Which thickness of a hydrogen-capped film with (10-10) faces gives Si (P6_3/mmc) an ionisation energy of 4.590 eV, to within 0.010 eV? This is determined by calculations with PBE in Quantum ESPRESSO 7.5. The choice of setting is restricted to 6.7, 10, 13.3 and 16.7 Å.

The first run, at 13.3 Å, gives 4.526 eV. This is under the target. A second point is needed to see which way to move, so the next run is at 6.7 Å: 4.721 eV. Since the results at 6.7 Å and 13.3 Å bracket the target, a run at 10 Å, between them, comes next. It yields 4.593 eV. That meets the target of 4.590 eV. Search complete.